Target: a transverse speed of sound of 2.67 km/s within 0.10 km/s. Candidates: 10 crystals of space group Amm2. Calculations: SevenNet-l3i5, SevenNet, one at a time. The mean nearest-neighbour distance of each candidate is known from earlier calculations:

| candidate | mean nearest-neighbour distance (Å) |
|---|---|
| VNi2Pd3Si3 | 2.4092 |
| B4BiP3 | 2.0284 |
| ScNbPb2O6 | 2.0549 |
| Sr2ZrTiO6 | 2.0790 |
| NiCu4Au3Sn4 | 2.6448 |
| ZnCdHg2S4 | 2.4729 |
| B4SbP3 | 2.0112 |
| Al10GaInAs12 | 2.4894 |
| B4AsP3 | 1.9794 |
| Sr4InAuN2 | 2.6871 |

Among crystals of space group Amm2, a larger mean nearest-neighbour distance has mostly gone with a lower transverse speed of sound in earlier results. The choice of candidate follows this trend. For ZnCdHg2S4, the first candidate, the transverse speed of sound is 1.65 km/s. Too low. Next candidate, smaller in mean nearest-neighbour distance: Sr2ZrTiO6 (2.0790 Å), with 2.74 km/s. This crystal is the one sought, and the search ends.